Here the question is which of 10 crystals of space group R3m reaches an elastic constant C11 of 71.5 GPa, give or take 7.0 GPa. The elastic constant C11 is computed for one candidate at a time, with SevenNet-0+D3(BJ) in SevenNet. Earlier calculations provide the mean nearest-neighbour distance of all candidates, listed here.

```
candidate    mean nearest-neighbour distance (Å)
InTe                                      2.8258
Si6SnC7                                   1.8997
Bi2Te3                                    3.0991
Mg2PBr                                    2.4630
ZnGaTlO4                                  2.0220
AlHgAsSe                                  2.4616
MnCdSe2                                   2.5497
AlInCdO4                                  2.0055
NaBiAsBr                                  2.8032
Sc2Sb2Te5Se                               2.8959
```

Among crystals of space group R3m, a larger mean nearest-neighbour distance has mostly gone with a lower elastic constant C11 in earlier results. This guides which candidate to try next.

Bi2Te3 is the first candidate. Its result is 49.7 GPa. The result lies below the target, so we pick InTe, whose mean nearest-neighbour distance of 2.8258 Å is smaller. Its result is 44.8 GPa. With InTe, the result moved the wrong way. The rule of thumb is only a rough guide, and the mean nearest-neighbour distance is not all that matters. We carry on. Because the last result is too low, the next choice is NaBiAsBr, a crystal with a smaller mean nearest-neighbour distance (2.8032 Å). It gives 48.2 GPa. The value is too low. MnCdSe2, whose mean nearest-neighbour distance is smaller at 2.5497 Å, comes next and gives 67.8 GPa. That is within the tolerance, so the search ends with this crystal.